The aim was to find the strain along [010] under uniaxial stress at which the volume per atom of GeSn (Imm2) reached 28.520 Å³, within 0.010 Å³. This was determined by calculations with GFN1-xTB in tblite. Only the settings 0, +1.2, +2.4 and +3.6 % were accessible to the calculations.

The search began at 0 %, where the result was 28.347 Å³.

The current value was too low, and because stretching a crystal usually gives it more volume, the search turned to the side this implied. At +1.2 % the result was 28.436 Å³.

The last two results, joined by a straight line, pointed to roughly +2.3 %. Since +2.4 % was the nearest available setting, the run was made there, giving 28.514 Å³.

As this was within the tolerance, the search stopped at that point.